## Al (fcc): share of Al replaced by Cu required for a target lattice parameter a

At what share of Al replaced by Cu does the lattice parameter a of Al (fcc) come to 4.006 Å, within 0.020 Å? This is settled by calculations with PBEsol in the unnamed code. Runs could be performed at 0, 25, 75 and 100 % and at no other settings.

Starting at 100 %, the result is 3.564 Å. The first run, at the extreme end of the available settings, gives a value below the target, so only the settings on one side remain. The next is 25 %, which gives 3.890 Å. The last step went the right way but not far enough, so the next run is at 0 %. It gives 4.019 Å. The search ends at 0 %, whose value of 4.019 Å meets the target, after three runs. By interpolation between the runs, the setting for exactly 4.006 Å is about 2.5 %.